To find a crystal among 10 films that contain selenium with an electron affinity of 3.69 eV (within 0.04 eV), candidates were calculated one after another at the r2SCAN level using the unnamed code.

From earlier calculations, the band gap is available for all candidates. These values are listed below.

\begin{tabular}{lrrr}
\hline
candidate & crystal structure & film & band gap (eV) \\
\hline
InAgSe2(100) & P4/nmm & 7.8 Å & 0.19 \\
CuBSe2(110) & I-42d & 7.4 Å & 1.31 \\
CdSe(10-10) & wurtzite & 7.6 Å & 1.74 \\
Zn4CdTeSe4(100) & Imm2 & 8.2 Å & 2.01 \\
Mg2Zn2SeS3(11-20) & P3m1 & 5.9 Å & 3.18 \\
ZnInAsSe(11-20) & R3m & 12.5 Å & 1.41 \\
Zn2BeSe2S(11-20) & P3m1 & 7.6 Å & 3.04 \\
GeSn4Te4Se(11-20) & R3m & 6.5 Å & 0.66 \\
Cd4HgTe4Se(100) & Imm2 & 4.5 Å & 2.14 \\
Zn5Te4Se(11-20) & R3m & 8.5 Å & 2.24 \\
\hline
\end{tabular}

Earlier results for films that contain selenium show that those with a larger band gap mostly have a smaller electron affinity. This guides the choice among the candidates.

1. For the first candidate, GeSn4Te4Se(11-20), the calculation gives 4.14 eV.
2. Being too high, this led us to a candidate with a larger band gap, namely CuBSe2(110) (1.31 eV), for which the calculation gives 3.93 eV.
3. On a linear estimate, the target should be met at a band gap near 2.05 eV. Zn4CdTeSe4(100), with a band gap of 2.01 eV, is the nearest of the remaining crystals and gives 3.67 eV.

The search therefore ends with this crystal, which is the one that was sought.